Using PBEsol in GPAW, we compute the density of states near the Fermi level of 14 films that contain tungsten one by one until a candidate reaches 0.93 states/eV per atom within 0.03 states/eV per atom. The table below gives the mean nearest-neighbour distance of every candidate from earlier calculations.

```
candidate	crystal structure	film	mean nearest-neighbour distance (Å)
WMo2(110)	I4/mmm	4.4 Å	2.55
VWGe4(110)	C2/m	9.1 Å	2.60
TaWSi(010)	–	9 Å, Ta at the surface	2.53
Ta3W2B5(001)	–	8 Å, W at the surface	2.05
WSiGe(010)	Pmmn	12.0 Å	2.60
CoWSi(100)	Pnma	9.0 Å	2.33
NbWO4(100)	P-42_1m	4.9 Å	1.91
Re2W5(110)	C2/m	8.6 Å	2.60
NbWSi3Ge(010)	Amm2	6.9 Å	2.58
TaW(110)	Cmme	6.6 Å	2.64
W2MoSi5Ge(100)	–	12 Å, Ge at the surface	2.51
Rh3W(0001)	P6_3/mmc	6.5 Å	2.62
VW(010)	Cmmm	11.0 Å	2.61
Zr2Hf3W5C5(11-20)	–	8 Å, Zr at the surface	2.10
```

Among films that contain tungsten, earlier results indicate that the mean nearest-neighbour distance and the density of states near the Fermi level mostly rise together, with a larger mean nearest-neighbour distance pointing to a higher density of states near the Fermi level. This guides the search.

Rh3W(0001) comes first, with a calculated density of states near the Fermi level of 1.37 states/eV per atom. The value exceeds the target. We therefore choose CoWSi(100), whose mean nearest-neighbour distance is smaller at 2.33 Å, and obtain 0.93 states/eV per atom. This crystal is therefore the one we look for, and the search ends.